**Matching a wanted density of states near the Fermi level in NiAg2Sn (P4/nmm) by changing the biaxial strain in the (001) plane**

I search for the biaxial strain in the (001) plane that gives NiAg2Sn (P4/nmm) a density of states near the Fermi level of 0.500 states/eV per atom, within 0.008 states/eV per atom. The runs use PBEsol in SIESTA 5.4.2. I can run the calculations at -4.5, -3, -1.5 and 0 % and at no other settings.

Starting at 0 %, I get a value of 0.444 states/eV per atom. A value below the target came from the very first run, which used an extreme setting. Only the settings on the opposite side are left, and -3 % is tried next, giving 0.519 states/eV per atom. The target sits between what -3 % and 0 % give. I run -1.5 %, between them, which gives 0.479 states/eV per atom. Although 0.500 states/eV per atom falls between the results for the neighbouring settings -3 % and -1.5 %, neither of them comes within the tolerance, so the search ends without a match. Of the two, -3 % comes closest with 0.519 states/eV per atom, and interpolating linearly between them puts the target near -2.3 %.